### Which of the films with (110) faces has the wanted surface energy

Task: pick out, from 10 films with (110) faces, one with a surface energy of 1.17 J/m² (within 0.03 J/m²). The surface energy comes from SevenNet-l3i5+D3(BJ) runs in SevenNet 0.13.0, one crystal per run. Below is the mean nearest-neighbour distance for each candidate. These values come from earlier calculations.

```
candidate	crystal structure	film	mean nearest-neighbour distance (Å)
Ca2Ti2MnO8(110)	C2/m	5.2 Å	1.916
CaSe(110)	rock salt	8.4 Å	2.851
AlN(110)	zinc blende	9.3 Å	1.850
ZrHfO4(110)	I4_1/a	3.6 Å	2.009
GaAs(110)	zinc blende	6.0 Å	2.443
AlP(110)	zinc blende	11.7 Å	2.339
InCuSe2(110)	I-42d	4.2 Å	2.439
CuInS2(110)	I-42d	7.9 Å	2.297
Na3Bi(110)	Fm-3m	8.1 Å	3.149
AlAgS2(110)	I-42d	8.0 Å	2.289
```

Among films with (110) faces, a larger mean nearest-neighbour distance mostly goes with a lower surface energy. We use this to choose the next candidate. We begin with InCuSe2(110). It gives 0.47 J/m². That is too low. So we pick a crystal with a smaller mean nearest-neighbour distance: ZrHfO4(110), whose mean nearest-neighbour distance is 2.009 Å. It gives 1.16 J/m². This is the crystal we were looking for.